Here the search runs over 10 crystals that contain vanadium. The aim is a volume per atom of 21.59 Å³, within 0.40 Å³, and each candidate is calculated separately with PBE in VASP 6.6.1. The table below gives the mean atomic mass of each candidate, which is known beforehand.

```json
[
  {"candidate": "TiVSi3Ge", "structure": "C2", "mean atomic mass (u)": 43},
  {"candidate": "VFe2Sn", "structure": "Ama2", "mean atomic mass (u)": 70},
  {"candidate": "VTl2CS", "structure": "P-6m2", "mean atomic mass (u)": 101},
  {"candidate": "V7Cr3Si6", "structure": "P-62m", "mean atomic mass (u)": 43},
  {"candidate": "V6Fe11B5", "structure": "C2/m", "mean atomic mass (u)": 44},
  {"candidate": "HfVN2", "structure": "P4/mmm", "mean atomic mass (u)": 64},
  {"candidate": "HfV3O8", "structure": "Immm", "mean atomic mass (u)": 38},
  {"candidate": "Y3VAu5", "structure": "R-3", "mean atomic mass (u)": 145},
  {"candidate": "Sr2TaVO6", "structure": "P4/mmm", "mean atomic mass (u)": 50},
  {"candidate": "La2V3SiGe4", "structure": "Ibam", "mean atomic mass (u)": 75}
]
```

For crystals that contain vanadium, previous results indicate that the mean atomic mass and the volume per atom tend to rise together, those with a higher mean atomic mass mostly having a larger volume per atom. We use this to pick candidates. The first candidate is V7Cr3Si6, whose volume per atom comes out as 13.04 Å³. This is too low, so the next candidate should have a higher mean atomic mass: VTl2CS, with a mean atomic mass of 101 u. It gives 20.52 Å³. Since the value is too low, the next candidate is Y3VAu5, with a higher mean atomic mass of 145 u. Its result is 21.34 Å³. The result meets the target of 21.59 Å³ within the tolerance, and this crystal is the one sought.